Tuning of the formation energy of Cs2SnI3Cl3 (Fmm2) by share of Cl replaced by Br

The share of Cl replaced by Br at which the formation energy of Cs2SnI3Cl3 (Fmm2) reaches -1.23 eV/atom within 0.01 eV/atom is sought. It is determined by PBE calculations with VASP 6.6.1. Results can be obtained at 0, 33.3, 66.7 and 100 % and at no intermediate or additional settings.

A first run is made at 100 %, giving -1.20 eV/atom.

A result above the target was obtained at the very first setting, which lay at one end of the range. Only one direction was therefore left open, and 66.7 % was run next, giving -1.23 eV/atom.

This result lies within the tolerance of the target value, so no further runs were made.